This section records a search for the share of Mg replaced by Zn at which the lattice parameter a of MgGeO3 (C2/c) equals 10.1305 Å to within 0.0300 Å. All runs used SevenNet-l3i5 in SevenNet. My runs can be set up at 0, 25, 50, 75 and 100 % and nowhere else.

My first run was at 25 %, and the result is 9.7454 Å. That is too low, and one run does not show which way to go, so I made a second run at 50 %. It gives 9.8976 Å. A straight line through the last two runs reaches the target at about 88 %. The nearest setting available is 100 %, which gives 10.2390 Å. A straight line through the two latest runs points to about 84 %. The nearest available setting is 75 %, where I obtained 10.1364 Å. That result lies close enough to the target of 10.1305 Å, and the search stops after four runs.